**Dependence of the in-plane stress of CdNi2O4 (spinel) on the biaxial strain in the (110) plane and choice of a working point**

Target: an in-plane stress of -3.295 GPa for CdNi2O4 (spinel), within 0.300 GPa, reached by adjusting the biaxial strain in the (110) plane. Method: PBEsol, in Quantum ESPRESSO. Calculations are available only at the following settings: -1.5, -0.75, +0.75 and +1.5 %.

At +0.75 %, the starting point, the calculation gives 1.461 GPa. So far the result is too high. It is known that more stretching needs more tensile stress. The search therefore continues with -1.5 %, and the calculation returns -3.130 GPa. The deviation from the target is now within the tolerance. The search therefore ends after two runs.